At which pressure does the mean nearest-neighbour distance of Na (bcc) come to 3.373 Å, within 0.030 Å? This is answered by PET-OMat-S calculations carried out in UPET 0.3.1. Results can be obtained at 0, 2, 4 and 8 GPa and at no intermediate or additional settings.

The calculation at 0 GPa yields 3.634 Å. It is known that pressure usually brings the atoms closer together. With the current value too high, 4 GPa was therefore chosen next, and 3.292 Å was obtained. The results at 0 GPa and 4 GPa bracket the target. The next run, at 2 GPa, gives 3.420 Å. The search ends without a match. The results for 2 GPa and 4 GPa, which are adjacent settings, bracket 3.373 Å, yet both fall outside the tolerance. 2 GPa comes closest, at 3.420 Å. Linear interpolation places the target at roughly 2.7 GPa.